### Search over strain along [0001] under uniaxial stress for a chosen band gap of SiC (P6_3mc)

I want the strain along [0001] under uniaxial stress that brings the band gap of SiC (P6_3mc) to 2.905 eV, within 0.010 eV, and I find it through G0W0@PBE calculations in VASP. Before these calculations, I relaxed the crystal structures with PBE. Only the following settings can be used for a run: 0, +1, +2 and +3 %.

At +1 %, the first calculation yields 2.986 eV.

Too high so far. I need a second point to see the direction, and the run at +3 % gives 2.834 eV.

From the last two runs, a linear estimate gives roughly +2.1 %. I use +2 %, as close as the settings allow, and get 2.910 eV.

The search is complete after three runs, as the result falls within the tolerance.